The task is to find the strain along [1-100] under uniaxial stress at which GaInN2 (P3m1) has a volume per atom of 13.474 Å³, within 0.009 Å³. I use PET-MAD-S 1.6 calculations in UPET for it. Keep in mind that the setup allows -1.5, -0.75, 0, +0.75 and +1.5 % and nothing else.

The first run, at -1.5 %, gives 13.346 Å³.

So far the value comes out too low. I choose 0 % next because stretching a crystal usually gives it more volume, and it gives 13.438 Å³.

The linear estimate from the last two runs puts the target at about +0.59 %. At +0.75 %, the closest setting I can use, the value is 13.480 Å³.

This lies within the tolerance, so I stop the search.